To determine the strain along [111] under uniaxial stress that gives Ni (fcc) a volume per atom of 10.31 Å³ (within 0.01 Å³), I performed calculations with OFR2 in VASP 6.6.1. Calculations are available only at the following settings: -1.5, -0.75, 0, +0.75 and +1.5 %.

At 0 %, the starting point, the result is 10.39 Å³.

The search has so far produced a value that is too high. As stretching a crystal usually gives it more volume, the setting to try next is −1.5 %. Its result is 10.31 Å³. This meets the target of 10.31 Å³ within the tolerance, which concludes the search.